This part of the data set looks for a crystal among 12 crystals of space group Cm that contain nitrogen whose formation energy is -0.3388 eV/atom, to within 0.0400 eV/atom. Candidates are calculated one after the other with SevenNet-l3i5 in SevenNet 0.13.0. Earlier calculations give the volume per atom of each candidate, and these values are listed in the following table.

| candidate | volume per atom (Å³) |
|---|---|
| ScIn3N4 | 15.7 |
| Al6PN5 | 11.9 |
| Ta3Nb4VN8 | 10.8 |
| Ga6PN5 | 12.9 |
| Cr3WMo2N6 | 9.3 |
| AlGaIn2N4 | 13.5 |
| AlGa4InN6 | 12.2 |
| B6PN5 | 6.7 |
| Ga5As2PN2 | 17.5 |
| In8SbN7 | 18.1 |
| Sc4AlGa3In2N10 | 11.1 |
| CrMoN2 | 9.3 |

The choice of candidates followed a trend seen in earlier results for crystals of space group Cm that contain nitrogen, where a larger volume per atom mostly comes with a higher formation energy.

For Ta3Nb4VN8, the first crystal tried, the result is -1.0880 eV/atom.

Being below the target, this calls for a larger volume per atom. The next candidate is therefore Ga5As2PN2, whose volume per atom of 17.5 Å³ leads to -0.1718 eV/atom.

From a straight line through the previous two points, the target should correspond to a volume per atom of about 16.3 Å³. The candidate nearest to this is ScIn3N4, with 15.7 Å³, which gives -0.3635 eV/atom.

This crystal is the one that was looked for, and the search stopped here.